### Search over pressure for a target lattice parameter a in NiPdRh4S8 (F-43m)

Search log for NiPdRh4S8 (F-43m): which pressure gives a lattice parameter a of 9.68 Å, with a tolerance of 0.01 Å? Each point is a MACE-MPA-0 calculation in MACE 0.3.16. We can run at 0, 1.5, 3 and 6 GPa, with nothing in between.

A first run is made at 0 GPa and gives 9.85 Å. Result too high at this point. It is known that pressure usually shortens the lattice parameters. Following that, 1.5 GPa was tried and gave 9.80 Å.

From the last two runs, a linear estimate gives roughly 5.1 GPa. The closest setting that can be run is 6 GPa, and it yields 9.68 Å. This meets the tolerance. Search finished.